Which of 13 crystals that contain vanadium has an elastic constant C44 of 171.4 GPa, within 6.0 GPa? We calculate the elastic constant C44 one candidate at a time with PET-OMat-S in UPET 0.3.1. The candidates and their formation energies, known from earlier calculations, are listed below.

| candidate | structure | formation energy (eV/atom) |
|---|---|---|
| VRuN2 | P4/mmm | -0.1198 |
| V5MoN6 | P-6m2 | -1.1021 |
| Li3VTe4 | Pm-3m | 0.0265 |
| TiVMnCo | P4mm | -0.3012 |
| TiV3W8 | P-4m2 | 0.3407 |
| V4CN3 | Pm-3m | -0.8950 |
| TiVMnFe | P4mm | -0.3297 |
| V2NiMoSi2 | R3m | -0.1109 |
| TaNb2VN4 | R3m | -0.9516 |
| HfTiV2C2N2 | P4/mmm | -0.9658 |
| HfTaVN3 | P3m1 | -1.2471 |
| ScVAlC | P-6m2 | -0.4737 |
| V2NiPdSi2 | R3m | -0.0372 |

Since earlier results for crystals that contain vanadium show a higher formation energy mostly accompanying a lower elastic constant C44, the search among them relied on this tendency.

1. The first calculation, for V4CN3, yields 127.1 GPa.
2. Since the result lies below the target, we turn to a crystal with a lower formation energy, namely HfTaVN3 (-1.2471 eV/atom), which yields 167.4 GPa.

That places it within the tolerance, and the search concludes after two runs.